Which of 9 films that contain silicon has a minimum direct gap of 2.9 eV within 0.1 eV is determined by PBEsol calculations in Quantum ESPRESSO, one candidate at a time. The mean nearest-neighbour distance of each candidate is known from earlier calculations:

```
candidate          crystal structure    film  mean nearest-neighbour distance (Å)
NbSiC2(11-20)                 P6_3mc   6.4 Å                               1.8768
La2CuAgSi2(11-20)              P-6m2   4.2 Å                               2.5787
LaNbSi2O8(100)                 I-4m2  10.3 Å                               1.7291
MgSiO3(100)                     C2/m  10.3 Å                               1.7726
Y3Si2I(11-20)                  P-3m1   4.1 Å                               2.7397
CdSiAs2(11-20)                   R3m   8.2 Å                               2.3880
SiGeN2O(010)                      Cc   5.6 Å                               1.6758
TiSiC2(11-20)                   P3m1   4.9 Å                               1.8670
K2SiF6(110)                    Fm-3m  11.5 Å                               1.9393
```

Earlier results for films that contain silicon show that those with a larger mean nearest-neighbour distance mostly have a smaller minimum direct gap, which guides the choice.

The minimum direct gap of La2CuAgSi2(11-20), the first candidate, comes out as 0.2 eV.

The value is below the target. A candidate with a smaller mean nearest-neighbour distance, K2SiF6(110) at 1.9393 Å, gives 7.0 eV.

Linear estimation from the last two results suggests a mean nearest-neighbour distance near 2.3248 Å. Among the remaining crystals, CdSiAs2(11-20) with 2.3880 Å is closest and gives 0.5 eV.

Of the values computed in three runs, the one for CdSiAs2(11-20) (0.5 eV) came closest. By those results and the search rule, the wanted crystal should have a mean nearest-neighbour distance between 1.9393 Å and 2.3880 Å. No untried candidate falls there, so the search ends without a result.